It is to be determined at which pressure a band gap of 6.68 eV ± 0.01 eV is obtained for ZrHfGe2O8 (I-4). PBE0@PBE calculations are run in GPAW 26.7.0 for this. Prior to these calculations, the structures were relaxed with PBE. Only the settings 0, 2.5, 5 and 10 GPa can be used for the runs.

The first run is made at 0 GPa, and 6.55 eV is obtained. Too low a value was returned by the first run, made at an extreme setting. This left settings on a single side, of which 2.5 GPa was taken next. It gave 6.62 eV. Linear estimation from the last two runs points to about 4.6 GPa, so 5 GPa is used as the nearest setting. This yields 6.68 eV. With this, the target of 6.68 eV is met within the tolerance, and the search is ended.